### Finding the biaxial strain in the (0001) plane that gives WMoS4 (P-6m2) a chosen band gap

The goal here is to find the biaxial strain in the (0001) plane at which WMoS4 (P-6m2) has a band gap of 0.86 eV, within 0.01 eV. We answer this with PBE+D3(BJ), using VASP. Calculations are available at -3, -1.5, 0, +1.5 and +3 % and at no other settings.

The first run, at +3 %, gives 0.43 eV. The first run was made at an extreme setting, and the result was below the target. This leaves settings on one side only. We therefore try +1.5 % next and obtain 0.69 eV.

A straight line through the last two runs reaches the target at about +0.5 %. The nearest available setting is 0 %, which gives 0.82 eV. That step was in the right direction, but short of the target. A run further on, at -1.5 %, gives 0.85 eV. Since this is close enough to 0.86 eV, the search is complete.